### Finding the pressure that gives K3NaCr2O8 (P-3m1) the wanted lattice parameter c

For K3NaCr2O8 (P-3m1), which pressure gives a lattice parameter c of 7.4450 Å within 0.0200 Å? Calculations with PBE in VASP answer this. The calculations cover 0, 1.5, 3 and 6 GPa. No other settings are available.

The first run is at 0 GPa. It gives 7.6249 Å. It is known that pressure usually shortens the lattice parameters. The value is too high, so 3 GPa is the next setting. It gives 7.4385 Å. That meets the target of 7.4450 Å within the tolerance. No further runs are needed. Between the runs, the interpolated setting for 7.4450 Å is about 2.90 GPa.